The target is a Young's modulus of 68 GPa, with a tolerance of 9 GPa, and the candidates are 11 crystals that contain rubidium. Their Young's modulus is calculated one by one with MACE-MPA-0 in MACE 0.3.16. Earlier calculations give the volume per atom for each candidate, as shown in the following table.

| candidate | structure | volume per atom (Å³) |
|---|---|---|
| Rb2TaNbO6 | Fm-3m | 13.7 |
| Rb2NaTi2AgO6 | C2 | 15.9 |
| Rb4ZrSe4 | P-43m | 37.9 |
| RbOs2Se6 | Fd-3m | 28.0 |
| RbF | CsCl type | 20.6 |
| RbOs2S6 | Fd-3m | 23.5 |
| Rb3K3Ag2O2 | P4mm | 32.9 |
| RbKSb2O6 | P4/mmm | 13.4 |
| Rb2SnBr6 | Fm-3m | 37.4 |
| RbLaSn2O6 | P4/mmm | 14.0 |
| RbKTe3 | Cmc2_1 | 42.7 |

Earlier results for crystals that contain rubidium indicate that a larger volume per atom mostly goes together with a lower Young's modulus. The choice of candidates was based on this. As a starting point, RbOs2Se6 is calculated, giving a Young's modulus of 41 GPa. With the result too low, RbOs2S6 is chosen next for its smaller volume per atom of 23.5 Å³. It gives 67 GPa. This value meets the target within the tolerance, so this crystal is the one being looked for.